# Finding the biaxial strain in its plane that gives GeS (single layer) a target electron affinity

This search asks at which biaxial strain in its plane the electron affinity of GeS (single layer) reaches 3.26 eV, within 0.01 eV. r2SCAN calculations in VASP answer it. For this question, the data set offers runs at -2.4, -1.2, 0, +1.2 and +2.4 % and nowhere else.

A first run at +2.4 % returns 3.22 eV.

The search opens at the extreme setting, and the result falls short of the target. Settings on one side are all that is left, and the next run, at 0 %, yields 3.30 eV.

Drawing a straight line through the last two results, we expect the target at about +1.2 %. The run at +1.2 %, the nearest option, yields 3.26 eV.

With this result inside the tolerance, the search is complete.